# Adjusting share of Sc replaced by In to bring ScN (rock salt) to a target entropy at 298 K

I want the share of Sc replaced by In at which ScN (rock salt) has an entropy at 298 K of 20.5 J/(K·mol of atoms), to within 0.5 J/(K·mol of atoms). The runs are PBEsol calculations in Quantum ESPRESSO. I can only run the calculations at 0, 25, 50, 75 and 100 %.

Starting point: 100 %, giving 24.1 J/(K·mol of atoms).

My first run was at one end of the range of settings, and its value came out too high. That leaves only settings on one side, so I ran 75 % next. It gives 22.7 J/(K·mol of atoms).

From a straight line through the last two runs the target should lie at about 36 %. At 25 %, the closest I can use, I get 17.9 J/(K·mol of atoms).

A straight line through the last two runs reaches the target at about 52 %. The nearest available setting is 50 %, which gives 20.6 J/(K·mol of atoms).

That is inside the tolerance, and I need no further runs.